We search for the biaxial strain in the (001) plane that brings the minimum direct gap of NaBr (rock salt) to 4.101 eV. The tolerance is 0.008 eV. All runs use PBEsol in FLEUR MaX-R8.1. The runs are limited to -3.6, -2.4, -1.2 and 0 %.

First run: at 0 %, the value is 4.057 eV. The first run sat at the edge of the available settings. Its value came out too low. All remaining candidates lie on one side, and -1.2 % is next. It yields 4.103 eV. The tolerance is met, so the search ends. It took two runs in total. Between the runs, the interpolated setting for exactly 4.101 eV is about -1.15 %.